# The in-plane stress of AlIn3N4 (Pm) as a function of biaxial strain in the (100) plane, and where it hits the target

The aim is to find the biaxial strain in the (100) plane at which AlIn3N4 (Pm) has an in-plane stress of -2.50 GPa, to within 0.40 GPa. The runs use r2SCAN in VASP 6.6.1. We can only run the calculations at -1.5, -0.75, +0.75 and +1.5 %.

The search opens with a run at -1.5 %, which gives -4.72 GPa. Our value is too low, and more stretching needs more tensile stress. The search therefore moves to +0.75 %, where we get 2.20 GPa. From the last two runs, a linear estimate points to -0.78 %. Rounding to the nearest available setting, we run at -0.75 % and obtain -2.29 GPa. The value lies within the tolerance of the target, so no further runs are needed.